The aim is to find the strain along [010] under uniaxial stress at which Si3C2 (Cm) has a volume per atom of 12.12 Å³, to within 0.01 Å³. I use PBE in VASP. I can run calculations only at the following settings: -1.6, -0.8, 0, +0.8 and +1.6 %.

The first run, at 0 %, gives 11.97 Å³. My current result is too low, and stretching a crystal usually gives it more volume. I therefore chose +0.8 % and obtained 12.05 Å³.

Fitting a straight line to the last two runs, I expect the target near +1.50 %. The run at +1.6 %, the nearest option, gives 12.12 Å³. This meets the target within the tolerance, which ends the search after three runs.